Among 11 films that contain gallium, we are looking for one with an ionisation energy of 5.201 eV, within 0.050 eV. We compute the ionisation energy for one crystal after another, using PBEsol in VASP 6.6.1. The table below lists the mean nearest-neighbour distance for each candidate, taken from earlier calculations.

| candidate | crystal structure | film | mean nearest-neighbour distance (Å) |
|---|---|---|---|
| AlGa4AsP4(11-20) | R3m | 3.9 Å | 2.30 |
| Al3GaBiAs3(11-20) | R3m | 8.3 Å | 2.48 |
| GaInTeS2(010) | Imm2 | 15.0 Å | 2.40 |
| Li3AlGa2O6(100) | C2/m | 12.6 Å | 1.87 |
| GaCuS2(11-20) | P3m1 | 5.6 Å | 2.22 |
| Al4GaAsP4(010) | Cm | 3.9 Å | 2.31 |
| GaInSbP(11-20) | R3m | 6.3 Å | 2.50 |
| Ga2O3(100) | C2/m | 11.9 Å | 1.87 |
| Ga2BiSb(110) | – | 9 Å, Sb at the surface | 2.68 |
| Al2Ga4Sb3As3(010) | Cm | 18.8 Å | 2.50 |
| Ga3AlN4(11-20) | P3m1 | 4.7 Å | 1.86 |

To choose the next candidate, we lean on earlier results for films that contain gallium, which show that those with a larger mean nearest-neighbour distance mostly have a lower ionisation energy. First up is AlGa4AsP4(11-20), with an ionisation energy of 5.581 eV. Too high. Al3GaBiAs3(11-20), whose mean nearest-neighbour distance is 2.48 Å, is larger in mean nearest-neighbour distance and gives 4.854 eV. The linear estimate from the last two results is a mean nearest-neighbour distance of about 2.39 Å. We take GaInTeS2(010) (2.40 Å), the closest one left, and get 5.242 eV. This is the one, so we stop the search here.